The density of 11 crystals that contain fluorine is calculated one candidate after another with LDA+U in SIESTA 5.4.2, until one is within 0.1 g/cm³ of 6.3 g/cm³. The table lists the mean atomic mass of the candidates, which is already available.

| candidate | structure | mean atomic mass (u) |
|---|---|---|
| NiF2 | rutile | 32 |
| RbCdF3 | cubic perovskite | 51 |
| RbMnF3 | cubic perovskite | 39 |
| BaAgSF | P4/nmm | 74 |
| VZnF5 | C2/c | 30 |
| MnF2 | rutile | 31 |
| FeF2 | rutile | 31 |
| MgV2ZnF10 | C2 | 27 |
| BaCuSF | P4/nmm | 63 |
| Ti2BrN2F | Pmm2 | 37 |
| MgVF5 | C2/c | 24 |

The choice was guided by earlier results for crystals that contain fluorine, in which a higher mean atomic mass mostly comes with a higher density.

The first candidate is VZnF5, with a density of 4.2 g/cm³. Since the value is too low, the next candidate should have a higher mean atomic mass. BaAgSF (74 u) is chosen and gives 6.3 g/cm³. This crystal is therefore the one that was looked for.